The target was a mean nearest-neighbour distance of 2.569 Å for Al2Ni (Immm), with a tolerance of 0.003 Å, and the setting to find was the thickness of a film with (001) faces. All runs used PBE in CP2K 2026.2. The calculations could only be run at 4, 8, 12 and 16 Å.

Starting at 12 Å, I got 2.562 Å. Too low, and one point was not enough to know the direction. A second run at 16 Å gave 2.558 Å. The last step had gone the wrong way, so the next run was at 8 Å, on the other side. It gave 2.570 Å. That matched the target of 2.569 Å within the tolerance, so I stopped.